Which of 11 crystals that contain germanium has a minimum direct gap of 1.359 eV, within 0.100 eV? The minimum direct gap is calculated with PBEsol in VASP, one candidate at a time. The structures come from an earlier relaxation with PBE.

For each candidate, the mean atomic mass is already available:

| candidate | structure | mean atomic mass (u) |
|---|---|---|
| SiGe4 | C2/m | 64 |
| Zn2GeO4 | I-42m | 38 |
| ZrHfGe2O6 | P4/mmm | 51 |
| MgV2GeO8 | Amm2 | 27 |
| GeSnO4 | P2_1/c | 43 |
| SiGe | Imm2 | 50 |
| GeSnO4 | Cmmm | 43 |
| HfTi2GeO8 | Imm2 | 40 |
| GeO2 | P3_221 | 35 |
| GeC | zinc blende | 42 |
| Y2SiGeO7 | Pm | 36 |

The search relies on a trend seen in earlier results for crystals that contain germanium. Those with a higher mean atomic mass mostly have a smaller minimum direct gap.

SiGe is calculated first. The result is 1.038 eV. The value lies below the target, so the next candidate needs a lower mean atomic mass. GeSnO4 (P2_1/c), with 43 u, gives 0.698 eV. For GeSnO4 (P2_1/c) the value went the wrong way, contrary to the rule of thumb. The mean atomic mass alone does not decide the outcome, and the search continues. Since the value is too low, Zn2GeO4 is chosen next for its lower mean atomic mass, 38 u. It gives 1.973 eV. A straight line through the last two results reaches the target at a mean atomic mass near 40 u. Next is HfTi2GeO8, closest at 40 u, which gives 1.389 eV. The result meets the target value 1.359 eV. This crystal is the one sought, found after four runs.